Calculations with revPBE+D4 in VASP are used to find a volume per atom for CdS (zinc blende). At that setting, the band gap should equal 1.27 eV within 0.01 eV. Calculations are available only at the following settings: 24.474, 24.642, 24.773, 24.973 and 25.472 Å³.

A first calculation at 24.642 Å³ yields 1.30 eV. This is too high. One run does not show which way to go. A second run is therefore made at 24.474 Å³. It gives 1.32 eV.

Drawing a straight line through the last two points, we expect the target near 24.89 Å³. The run at 24.973 Å³, the nearest setting, gives 1.27 eV. This is within the tolerance. No further run is needed.